To determine the pressure that gives Mg2TeS (P4/mmm) a band gap of 0.98 eV (within 0.01 eV), I performed calculations with PBE in ABINIT. The atomic positions and cell shapes are those obtained by an earlier relaxation with r2SCAN. The available data are limited to the settings 0, 2, 4 and 8 GPa.

I started the search at 2 GPa, where the value comes out as 1.01 eV. Being above the target, this result calls for a second run to establish the direction. At 0 GPa I obtain 0.98 eV. The result falls within the tolerance, and two runs were enough to reach it.